The target is a density of 9.95 g/cm³ for Ni2AgSn (Heusler), within 0.02 g/cm³, and the setting to find is the biaxial strain in the (111) plane. The runs used r2SCAN in the unnamed code. Settings other than 0, +0.8, +1.6 and +2.4 % cannot be run.

Starting at +2.4 % gives 9.65 g/cm³.
The value so far is too low. Since stretching a crystal usually lowers its density, the next run was +0.8 %, which gave 9.86 g/cm³.
The linear estimate from the last two runs is about +0.11 %. The closest setting available is 0 %, giving 9.96 g/cm³.
This lies within the tolerance of the target, which ends the search.